### The transverse speed of sound of SnO2 (I4_1/amd) as a function of share of Sn replaced by Ti

For SnO2 (I4_1/amd), which share of Sn replaced by Ti brings the transverse speed of sound to 3.87 km/s, give or take 0.06 km/s? We find out by running MACE-MPA-0 in MACE 0.3.16. Calculations can be done at 0, 25, 75 and 100 % and at no other settings.

A first run at 0 % comes out at 2.68 km/s.

We started at the edge of the range and landed too low. From here the search can only go one way, so we try 75 %. This gives 3.45 km/s.

The direction was right, but we are not there yet. At 100 %, further on, we get 3.86 km/s.

This lands close enough to 3.87 km/s, and we stop.